Finding the right biaxial strain in the (001) plane for the density of Si3Ge5 (Cm)

We looked for the biaxial strain in the (001) plane that brings the density of Si3Ge5 (Cm) to 4.577 g/cm³, with a tolerance of 0.010 g/cm³, using Tersoff in LAMMPS. Our choice was restricted to the settings we could actually run, which were -4.5, -3, -1.5 and 0 %.

The run at -1.5 % comes out at 4.391 g/cm³. So far the value is too low. We know that stretching a crystal usually lowers its density, so the next step was -3 %, which gave 4.484 g/cm³. Following a straight line through the two latest points, the target should be at roughly -4.5 %. At -4.5 %, the closest setting available, we get 4.577 g/cm³. We stopped here, since this result is within the tolerance. In total the search took three runs.